We look for the strain along [0001] under uniaxial stress at which Sn3Te2S (P-3m1) has a density of 6.289 g/cm³, within 0.004 g/cm³, and run PBEsol calculations in the unnamed code to find it. For this question, the data set offers runs at -2, -1, 0, +1 and +2 % and nowhere else.

The search begins at 0 %, which gives 6.277 g/cm³. Because the value is too low and stretching a crystal usually lowers its density, the search chooses -1 % next. That run returns 6.299 g/cm³. The search ends without a match. The target of 6.289 g/cm³ lies between the results for the neighbouring settings -1 % and 0 %, yet both miss the tolerance. Of the two, -1 % comes closest with 6.299 g/cm³. Linear interpolation puts the target at roughly -0.5 %.